Which biaxial strain in the (0001) plane brings GaBP2 (R3m) to the wanted band gap?

We calculate the band gap of GaBP2 (R3m) with PBE+D4 in CP2K at several values of the biaxial strain in the (0001) plane, and stop when it reaches 0.38 eV within 0.02 eV. We restrict the search to -1, 0, +1 and +2 %, since the setup allows runs at these settings only.

We begin with a run at +2 %, which gives 0.63 eV. At the outermost setting the first run gives a value that is too high. The remaining candidates all lie on one side, and the next run, with 0 %, gives 0.38 eV. The result matches 0.38 eV within the tolerance, and the search stops after two runs.